Calculations with PBE+D3(BJ), performed in the unnamed code, are used to find the share of La replaced by Y that brings the density of La2GeI2 (C2/m) to 5.347 g/cm³ within 0.010 g/cm³. Only the settings 0, 25, 50, 75 and 100 % could be sampled in the runs.

At 0 %, a value of 5.493 g/cm³ is obtained. With the first run placed at the extreme setting and its value too high, all remaining candidates lay on one side. Of these, 25 % was calculated next and yielded 5.450 g/cm³. The last two runs define a straight line that meets the target near 85 %. The closest setting that can be used is 75 %, which gives 5.344 g/cm³. The target value, 5.347 g/cm³, is thus reached within the tolerance, and the search was stopped.